Calculations with PBEsol in Quantum ESPRESSO, done one candidate at a time, are used to find which of 14 films that contain aluminium has an electron affinity of 2.82 eV within 0.09 eV. All structures were first relaxed with PBE.

The table lists the band gap for each candidate, known from earlier calculations.

```
candidate	crystal structure	film	band gap (eV)
AlP(110)	zinc blende	13.6 Å	1.0
Al5SbAsP3(100)	–	8 Å, Sb at the surface	1.2
AlAs(11-20)	wurtzite	4.0 Å	2.0
Al3InO6(100)	–	12 Å, In at the surface	3.0
YAlO3(11-20)	R-3c	10.6 Å	4.0
AlGaInP3(010)	Imm2	8.0 Å	1.2
AlN(11-20)	wurtzite	11.0 Å	2.9
Al2Ga2InAs5(11-20)	R3m	8.2 Å	1.1
Al2O3(100)	–	12 Å, Al at the surface	4.2
Al3SbAsP(010)	Imm2	8.2 Å	0.7
Sc2AlN3(001)	Immm	18.5 Å	0.6
Al2CS(11-20)	R3m	10.4 Å	0.9
AlB2AsP2(11-20)	P3m1	7.0 Å	0.7
ScAlO3(001)	C2/m	19.2 Å	3.8
```

Within films that contain aluminium, earlier results link a larger band gap to a smaller electron affinity in most cases, which guides the choice of candidates.

A first calculation, for Al2CS(11-20), yields 3.93 eV. Since the result exceeds the target, AlN(11-20) follows, its band gap being larger at 2.9 eV. The result is 2.93 eV. On a straight line through the previous two results, the target falls at a band gap of about 3.1 eV. Next is Al3InO6(100) (3.0 eV), giving 3.60 eV. The result for Al3InO6(100) moved away from the target, against the rule of thumb, so the band gap is not all that counts. With the result too high, Al2O3(100) is chosen for its larger band gap of 4.2 eV. It returns 2.75 eV. Here the crystal that was looked for is found, and no further candidates are needed.